Which strain along [110] under uniaxial stress gives Fe2Co3Cu3 (P-4m2) the volume per atom I want

At which strain along [110] under uniaxial stress does the volume per atom of Fe2Co3Cu3 (P-4m2) reach 11.496 Å³, within 0.008 Å³? I answered this with EAM calculations in LAMMPS. I have -2, -1, 0, +1 and +2 % to choose from when setting up runs, and nothing in between.

I began with -1 % and got 11.544 Å³.
The result so far is too high. Since stretching a crystal usually gives it more volume, I moved to -2 %, which gives 11.499 Å³.
That is within the tolerance, so the search ends here.